The target is a volume per atom of 12.24 Å³ for Ti4Co7Ge6 (Im-3m), with an accepted deviation of 0.02 Å³. The required pressure is found from a series of PBEsol calculations in VASP. Runs are restricted to the settings 0, 2, 4, 6 and 8 GPa.

The search is started at 0 GPa, where 12.71 Å³ is found.

So far the result is too high. It is known that pressure lowers the volume per atom. The search is therefore moved to 4 GPa, and 12.46 Å³ is obtained.

A linear estimate places the target at about 7.5 GPa. Since 8 GPa is the nearest setting available, the next run is made there, with a result of 12.23 Å³.

The target is thereby met within the tolerance, so no further runs are made.

The runs described in this section are collected below in the sequence in which they were made.

| pressure (GPa) | volume per atom (Å³) |
|---|---|
| 0 | 12.71 |
| 4 | 12.46 |
| 8 | 12.23 |